Goal: find, among 9 crystals of space group I4/mcm, a crystal whose longitudinal speed of sound is 4.97 km/s within 0.08 km/s. Calculations use PET-MAD-S 1.6 in UPET, one candidate at a time. Known volumes per atom of the candidates, taken from earlier calculations:

```
candidate  volume per atom (Å³)
KHBr2                    27.706
Th2Ag                    27.913
KClF4                    16.731
KHCl2                    23.464
Th2Zn                    26.697
V4MoSi3                  13.269
RuGe2                    15.448
Hf2Rh                    19.228
Th2Al                    28.267
```

Within crystals of space group I4/mcm, earlier results mostly pair a larger volume per atom with a lower longitudinal speed of sound. The selection follows this.

1. Starting with Hf2Rh, the result is 3.56 km/s.
2. Since this falls short, a candidate with a smaller volume per atom is chosen: RuGe2 (15.448 Å³), which returns 4.95 km/s.

Close enough to 4.97 km/s. This crystal is the one, found after two runs.